This section locates, by r2SCAN calculations in the unnamed code, the shear strain between [1-100] and [0001] for which the mean nearest-neighbour distance of MnB2 (P6/mmm) equals 1.923 Å within 0.001 Å. Calculations are available only at 0, +1.12, +2.25 and +3.38 %.

At +1.12 %, the first calculation yields 1.919 Å. The result lies below the target. To establish the direction, a second run at 0 % is needed, and it gives 1.923 Å. This value falls within the tolerance, and no further runs are needed.